Target for this search: a shear modulus of 26.5 GPa, within 1.0 GPa, among 12 crystals that contain magnesium. The candidates are calculated one by one with PBE+D3(BJ) in SIESTA.

For each candidate, the volume per atom is available from earlier work and is summarised here.

| candidate | volume per atom (Å³) |
|---|---|
| Mg2PCl (R3m) | 24.96 |
| MgZnCd2Te4 (I-4) | 32.91 |
| MgSe (wurtzite) | 26.42 |
| MgZn3Cd2O6 (C2) | 13.47 |
| MgTe (zinc blende) | 33.63 |
| Mg3Ag2S4 (P-43m) | 22.34 |
| Mg3Ag2Se4 (P-43m) | 25.59 |
| Mg6SiGeSn (Imm2) | 22.47 |
| Mg6SiGe2 (Immm) | 21.18 |
| Mg2AsCl (R3m) | 26.07 |
| MgGeO2 (P2_1/m) | 13.70 |
| K2MgH2F2 (I4/mmm) | 15.74 |

In earlier work on crystals that contain magnesium, crystals with a larger volume per atom have mostly shown a lower shear modulus. The next candidate is chosen with this in mind.

For K2MgH2F2, the first candidate, the calculation gave 22.2 GPa. Too low. Following the rule of thumb, MgGeO2 was chosen next for its smaller volume per atom of 13.70 Å³, and it gave 26.8 GPa. The result for MgGeO2, 26.8 GPa, meets the target. It was found after two runs.